## Tuning the mean nearest-neighbour distance of TiTaVSi6 (P2) by biaxial strain in the (001) plane

This section describes a search for the biaxial strain in the (001) plane that brings the mean nearest-neighbour distance of TiTaVSi6 (P2) to 2.495 Å, with a tolerance of 0.003 Å. All runs use r2SCAN in VASP 6.6.1. Calculations can be performed only at -3, -2, -1 and 0 %.

Starting at 0 %, the first result is 2.515 Å.

The next setting is -1 %, since the value so far is too high and stretching a crystal usually moves its atoms apart. The run with -1 % returns 2.494 Å. The search therefore ends, the target of 2.495 Å having been reached within the tolerance after two runs.